Problem: at which share of Ta replaced by Sb does the maximum gap near the Fermi level of Ta2O5 (Pmmn) reach 2.214 eV, to within 0.006 eV? This is answered by calculations with PBEsol in the unnamed plane-wave code. Only 0, 6.25, 12.5 and 25 % may be used as settings for the runs.

The first run, at 25 %, gives 1.330 eV.

Since the first run was already at an end of the range and came out too low, all remaining settings lie on one side. 12.5 % is next and gives 2.216 eV.

That is close enough to the target, so we stop here.